## Finding the share of Li replaced by Na at which LiH (rock salt) reaches a target shear modulus

We sought the share of Li replaced by Na at which the shear modulus of LiH (rock salt) reaches 23.49 GPa, within 1.00 GPa, using PBEsol calculations in Quantum ESPRESSO. Only the settings 0, 25, 75 and 100 % are accessible in the present set of runs.

The first run, at 100 %, gives 20.31 GPa. 25 % was tried next, because the first run, made at the end of the range of settings, gave a value that was too low and left candidates on one side only. It gave 33.44 GPa. The linear estimate from the last two runs is about 82 %. Choosing the nearest setting, 75 %, gives 23.06 GPa. This meets the target: at 75 %, the value is 23.06 GPa, after three runs in total.